Search over pressure for a chosen lattice parameter b of Ti2Ta3NbC6 (C2)

The target was a lattice parameter b of 9.31 Å for Ti2Ta3NbC6 (C2), within 0.01 Å, reached by varying the pressure. The calculations used optB88-vdW in CP2K 2026.2. Runs were possible only at 0, 5, 10 and 20 GPa.

A first calculation at 5 GPa returned 9.36 Å. The value so far was too high. Since pressure usually shortens the lattice parameters, the next run used 20 GPa, which gave 9.22 Å. A linear estimate from the last two runs put the target near 10.4 GPa. The run at 10 GPa, the closest setting available, gave 9.31 Å. This was within the tolerance, and the search for 9.31 Å ended after three runs.